This search sought the biaxial strain in the (001) plane giving TiGa5Cu2 (I4/mmm) an in-plane stress of -0.78 GPa, within 0.10 GPa. All runs used PBEsol with GPAW 26.7.0. Runs were possible only at -1, -0.5, +0.5 and +1 %.

The search started at -1 %, which gave -1.63 GPa. The last value came out too low. As more stretching needs more tensile stress, the appropriate side was clear, and +0.5 % produced 0.61 GPa.

A linear estimate from the last two runs put the target near -0.43 %. The run at -0.5 %, the closest setting available, gave -0.74 GPa. The tolerance was met at this point, and the search for -0.78 GPa was complete.